Among 11 crystals of space group C2/m, one with a band gap of 1.1 eV is sought. The tolerance is 0.1 eV. Calculations use PBE in Quantum ESPRESSO 7.5 and cover one candidate per run. Known mean atomic masses of the candidates:

| candidate | mean atomic mass (u) |
|---|---|
| GaInS3 | 56 |
| Al2Ga3InN6 | 38 |
| Sc3AlInN5 | 35 |
| ZrWSi4 | 65 |
| Al2Ga2SiO8 | 27 |
| ZrTiN2 | 42 |
| NaPS3 | 30 |
| W2MoSi6 | 70 |
| Ga2AsP | 61 |
| Mn3WO8 | 40 |
| ZrTi3S2O6 | 33 |

Earlier results for crystals of space group C2/m show a trend. Those with a higher mean atomic mass mostly have a smaller band gap. This guides the choice of candidates.

1. The first calculation is for Ga2AsP. The result is 0.5 eV.
2. The value lies below the target. So the next candidate should have a lower mean atomic mass. ZrTiN2 is chosen, at 42 u. Its result is 0.0 eV.
3. The rule of thumb fails for ZrTiN2. Its result lies further from the target. Other factors besides the mean atomic mass matter. Since the value is too low, Al2Ga2SiO8 follows. Its mean atomic mass of 27 u is lower. The calculation gives 3.2 eV.
4. Linear estimate: mean atomic mass of about 37 u. Nearest remaining candidate: Al2Ga3InN6, at 38 u. Result: 1.1 eV.

Its value meets the target of 1.1 eV within the tolerance. The search stops with this crystal.